Question: at which share of Se replaced by Te does the mean nearest-neighbour distance of CdSe (zinc blende) reach 2.7723 Å, within 0.0090 Å? We answer this with PBE calculations in Quantum ESPRESSO 7.5. Only the settings 0, 25, 50, 75 and 100 % are available for runs.

At 50 %, the first calculation gives 2.7474 Å.

We are below the target. With one point the direction is unclear, so the next run is at 0 %. It yields 2.6854 Å.

Drawing a straight line through the last two results gives about 70 %. The next run is at 75 %, the nearest option. The result is 2.7758 Å.

The result falls within the tolerance. The search is done, with three runs in total.